Target: a minimum optical phonon frequency of 74.04 cm⁻¹ ± 4.00 cm⁻¹. Candidates: 10 crystals of space group I4mm. Method: PET-OMat-S, UPET, one candidate per run.

Earlier calculations give the following values of bulk modulus for the candidates.

```
candidate  bulk modulus (GPa)
VAlMo                  162.46
CoIrRuSi6              161.93
NaPtGe3                 65.34
CoNiPd                 178.49
Zr3Hf2CN4              236.22
Ni6SbSe2               117.64
AlWMo                  190.68
EuGaNi2Si               91.41
Al6CuRuMo              103.63
Hf2NbCN2               256.83
```

Among crystals of space group I4mm, earlier calculations indicate that a higher bulk modulus usually goes with a higher minimum optical phonon frequency, and the search is guided accordingly.

CoNiPd is calculated first, giving a minimum optical phonon frequency of 136.65 cm⁻¹. Since the value lies above the target, EuGaNi2Si is chosen for its lower bulk modulus of 91.41 GPa. Its result is 101.32 cm⁻¹. Above target. Next: NaPtGe3, lower bulk modulus (65.34 GPa). Result: 71.89 cm⁻¹. This crystal meets the target of 74.04 cm⁻¹, which concludes the search after three runs.